We want to find the biaxial strain in the (0001) plane that brings the volume per atom of ScAlN2 (R-3m) to 9.461 Å³, within 0.020 Å³. The volume per atom is calculated with PBEsol, using Quantum ESPRESSO. Runs are possible at -2.4, -1.6, -0.8 and 0 % and at no other setting.

We start at 0 %, which gives 9.722 Å³.

So far the result is too high. It is known that stretching a crystal usually gives it more volume, and this points to -1.6 % as the next setting. That run gives 9.469 Å³.

This is within the tolerance, so the search ends here after two runs.